Screening of crystals that contain silicon for a chosen maximum zone-centre phonon frequency without LO shift

The aim is to identify, among 13 crystals that contain silicon, one with a maximum zone-centre phonon frequency without LO shift of 819.0 cm⁻¹ (within 20.0 cm⁻¹), calculating candidates one after another with PET-OMat-S in UPET. Listed below is the volume per atom for each candidate, as known from earlier calculations.

| candidate | structure | volume per atom (Å³) |
|---|---|---|
| CoPtRuSi6 | Imm2 | 14.535 |
| Co3PtSi4 | Pm | 12.680 |
| Li2La2Si2Sn | Cmc2_1 | 22.867 |
| ZrRuSi2 | Pmn2_1 | 15.330 |
| CoPd2Si6 | P-3m1 | 15.021 |
| Ni2IrSi2Ge | Pm | 13.044 |
| NbSi2C3 | I-4m2 | 11.787 |
| NiPtRu3Si5 | P4mm | 12.801 |
| Si3Ge3P8 | P-6 | 22.972 |
| Ti2WSiO8 | Pm | 10.412 |
| TaNbSi4 | F222 | 14.766 |
| CuSi2 | I4/mcm | 14.036 |
| SiC11 | Cm | 6.493 |

Earlier results for crystals that contain silicon show that those with a larger volume per atom mostly have a lower maximum zone-centre phonon frequency without LO shift. This trend guided the choice of candidates.

The first candidate is NiPtRu3Si5, with a calculated maximum zone-centre phonon frequency without LO shift of 454.5 cm⁻¹. Since the value is below the target, the next choice is SiC11, whose volume per atom is smaller at 6.493 Å³. The result is 1258.2 cm⁻¹. A linear estimate from the last two results places the target near a volume per atom of 9.940 Å³, so Ti2WSiO8, at 10.412 Å³ the closest among those left, is calculated next. It yields 823.0 cm⁻¹. This crystal is therefore the one sought, and the search ends here.